**Finding the number of layers that gives PtS2 (CdI2 type) the minimum direct gap we want**

Here is how I looked for the number of layers that brings the minimum direct gap of PtS2 (CdI2 type) to 0.95 eV, within 0.05 eV. All runs used PBE+D3(BJ) in GPAW 26.7.0. Runs are possible at 1, 2, 3 and 4 layers and at no setting in between.

The first run, at 3 layers, gave 1.08 eV. Too high, but with only one run I couldn't tell which way to move. A second run at 4 layers gave 0.96 eV. This lands close enough to the target of 0.95 eV, and the search ended after two runs.